## Finding a target formation energy among crystals of space group R-3c

Candidates come from a set of 14 crystals of space group R-3c, and PBEsol calculations in Quantum ESPRESSO give the formation energy of each in turn until one reaches -0.71 eV/atom, within 0.08 eV/atom. The following table lists the volume per atom for each candidate, taken from earlier calculations.

\begin{tabular}{lr}
\hline
candidate & volume per atom (Å³) \\
\hline
LiBiSe3 & 23.937 \\
HgPbO3 & 14.053 \\
TiZnO3 & 10.173 \\
GaBO3 & 8.622 \\
AlGaS3 & 18.115 \\
AlGaO3 & 9.190 \\
AlBO3 & 7.967 \\
HgGeO3 & 10.746 \\
TiHgO3 & 11.342 \\
CdTiO3 & 11.029 \\
YGaO3 & 10.928 \\
CdCO3 & 11.479 \\
TlBO3 & 11.530 \\
InBO3 & 10.444 \\
\hline
\end{tabular}

Earlier results for crystals of space group R-3c show that those with a larger volume per atom mostly have a higher formation energy. This guides the choice of the next candidate.

The first candidate is TiZnO3, with a formation energy of -2.42 eV/atom.

The result lies below the target. We move to a larger volume per atom and take AlGaS3 (18.115 Å³), which yields -0.77 eV/atom.

The search therefore ends with this crystal as the one sought.